Selecting a crystal from crystals that contain aluminium by its band gap

We search 10 crystals that contain aluminium for a crystal with a band gap of 0.81 eV, accepting deviations up to 0.10 eV. Each candidate is calculated separately with r2SCAN+rVV10 in VASP 6.6.1. Before these calculations, the crystal structures had been relaxed with rev-vdW-DF2. The table below gives the known mean atomic mass of all candidates.

```
candidate    structure  mean atomic mass (u)
AlB2N3            C2/m                    15
AlB2N3        P6_3/mcm                    15
AlInBN3           P3m1                    32
Al2B3N5           Fmm2                    16
Al2Ga2AsN3        P3m1                    39
Al2SeS           P-6m2                    41
InAlN2            Pmma                    42
AlBN2            P-62m                    16
GaAlN2            Pmma                    31
AlPd3Pb2Cl2       Imm2                   104
```

Among crystals that contain aluminium, a higher mean atomic mass has in earlier results mostly gone together with a smaller band gap. The search uses this to decide which candidate to try. We begin with Al2Ga2AsN3, and the calculation gives 0.00 eV. Since the result lies below the target, we turn to a crystal with a lower mean atomic mass, namely GaAlN2 at 31 u. It gives 1.86 eV. By a straight line through the last two results, the target lies near a mean atomic mass of 36 u. AlInBN3 comes closest among the rest (32 u) and gives 0.20 eV. In total, three runs were carried out, and the search ends without locating the wanted crystal. From the trend in the results and the guiding rule, its mean atomic mass ought to lie between 31 u and 32 u, but the remaining candidates all fall outside this window. The nearest value found belongs to AlInBN3 and amounts to 0.20 eV.